Screening films that contain selenium for a wanted electron affinity

The question is which of 11 films that contain selenium has an electron affinity of 3.284 eV, within 0.050 eV. The electron affinity is calculated for one candidate at a time with PBEsol in SIESTA. All structures used here come from an earlier relaxation with r2SCAN. Here is the band gap for each candidate, taken from earlier calculations:

| candidate | crystal structure | film | band gap (eV) |
|---|---|---|---|
| ZrHfSe4(010) | P2_1/m | 4.0 Å | 1.511 |
| Cd4Te2SeS(11-20) | R3m | 4.4 Å | 2.228 |
| MgZn4SeS4(11-20) | R3m | 3.9 Å | 3.159 |
| MgPbSeS(11-20) | P-6m2 | 9.9 Å | 1.070 |
| Lu2Se3(010) | Immm | 11.0 Å | 1.458 |
| Sn3TeSeS(11-20) | P3m1 | 8.5 Å | 0.832 |
| Tl3AsSe3(11-20) | R3m | 9.8 Å | 1.226 |
| ZnSe(11-20) | wurtzite | 8.1 Å | 2.421 |
| Pb2SeS(100) | P4/nmm | 4.3 Å | 1.587 |
| InAgSe2(110) | I-42d | 10.9 Å | 1.058 |
| Zn5TeSeS3(010) | Imm2 | 7.9 Å | 1.754 |

For films that contain selenium, earlier results show that those with a larger band gap mostly have a smaller electron affinity. That helps decide which candidate to try next. The first candidate is Sn3TeSeS(11-20), with an electron affinity of 3.674 eV. The value is above the target. A crystal with a larger band gap is needed, so I took Tl3AsSe3(11-20) (band gap of 1.226 eV), and it gives 3.300 eV. That is within tolerance, so this crystal is the answer to the search.